The question is which of 8 crystals with the wurtzite structure has a band gap of 5.9 eV, within 0.2 eV. I answer it by calculating the candidates one after another with rSCAN in Quantum ESPRESSO. For the structures I used geometries previously relaxed with PBEsol. The candidates are listed below with their known values of mean atomic mass.

| candidate | mean atomic mass (u) |
|---|---|
| BN | 12.4 |
| SiC | 20.0 |
| CdS | 72.2 |
| AgH | 54.4 |
| AuH | 99.0 |
| CuH | 32.3 |
| ZnS | 48.7 |
| AlN | 20.5 |

For crystals with the wurtzite structure, the band gap is mostly smaller where the mean atomic mass is higher, according to earlier results. This guided my choice. The first calculation, for AgH, gives 1.1 eV. The value is below the target. I therefore chose SiC, with its lower mean atomic mass of 20.0 u, and got 2.7 eV. The value is too low. So the next pick is BN, whose mean atomic mass is lower, at 12.4 u. It gives 5.8 eV. With this result, I have found the crystal I was looking for, after three runs.